Using SevenNet 0.13.0 with SevenNet-0, we calculate the transverse speed of sound of one candidate at a time until one of the 11 crystals of space group I4/mmm comes within 0.1 km/s of 1.0 km/s.

Before starting, it helps to look at what is already known. The mean nearest-neighbour distance of each candidate has been calculated before and is given below.

\begin{tabular}{lr}
\hline
candidate & mean nearest-neighbour distance (Å) \\
\hline
FeNi2 & 2.443 \\
Zr4CrC2N3 & 2.212 \\
Ce2InO2 & 2.569 \\
Sr4Sb2O & 2.864 \\
Ag5Au4 & 2.934 \\
Ba2Hf2SO5 & 2.327 \\
SrCaBi & 3.279 \\
TiAu8 & 2.882 \\
La2CuS4 & 2.568 \\
Sr2TiN2Cl2 & 2.419 \\
Ca2Eu2As2O & 2.648 \\
\hline
\end{tabular}

For crystals of space group I4/mmm, earlier results give a useful rule: the mean nearest-neighbour distance and the transverse speed of sound mostly move in opposite directions, so a larger mean nearest-neighbour distance points to a lower transverse speed of sound. We let this guide the search.

The first candidate is Ce2InO2, and its transverse speed of sound comes out as 2.3 km/s. The result is above the target, so the next candidate should have a larger mean nearest-neighbour distance. We take Ag5Au4, whose mean nearest-neighbour distance is 2.934 Å, and get 1.0 km/s. This crystal is the one we were looking for, since its result lies within the tolerance of the target.